Search for a target bulk modulus among crystals with the cubic perovskite structure

Which of 8 crystals with the cubic perovskite structure has a bulk modulus of 85.1 GPa, within 6.0 GPa? The bulk modulus is calculated with AFQMC in the unnamed code with VASP 6.6.1, one candidate at a time. Earlier calculations give the volume per atom for every candidate, as shown in the following table.

| candidate | volume per atom (Å³) |
|---|---|
| RbZnF3 | 13.825 |
| MgTiO3 | 11.002 |
| SiPbO3 | 10.076 |
| CaSiO3 | 9.140 |
| CaGeO3 | 10.406 |
| SrTiO3 | 11.846 |
| SrGeO3 | 10.934 |
| KZnF3 | 13.328 |

For crystals with the cubic perovskite structure, earlier results indicate that the bulk modulus is mostly lower where the volume per atom is larger. The choice of candidates follows this.

For the first candidate, SrTiO3, the bulk modulus comes out as 192.2 GPa. Being above the target, this calls for a larger volume per atom. RbZnF3, at 13.825 Å³, gives 86.2 GPa. With a result inside the tolerance, this is the crystal sought, found after two runs.